The task was to determine at which biaxial strain in the (001) plane Sn6Te2Se3S (C2/m) has an in-plane stress of 1.717 GPa to within 0.200 GPa. I answered it with r2SCAN runs in VASP. In this setup, runs are possible only at -2.4, -1.2, +1.2 and +2.4 %.

At -1.2 %, the first result was -1.081 GPa.
The last value was too low. Because more stretching needs more tensile stress, I chose +1.2 % for the next run, and it gave 0.972 GPa.
A straight line through the last two runs reaches the target at about +2.1 %. The nearest available setting is +2.4 %, which gave 1.737 GPa.
The result lies within the tolerance of the target, so no further runs are needed.